At which pressure does the median optical transition energy of SnS2 (P6_3mc) reach 5.70 eV, within 0.01 eV? We answer this with r2SCAN+rVV10 calculations in VASP. The setting must come from the list 0, 2, 4, 6 and 8 GPa, as these are the only values at which a run is possible.

The search opens with a run at 0 GPa. It yields 5.81 eV.

An extreme setting starts the search, and its result exceeds the target. This leaves candidates on one side only. Among them, 4 GPa comes next and gives 5.70 eV. With this value inside the tolerance, the search stops. It takes two runs in all.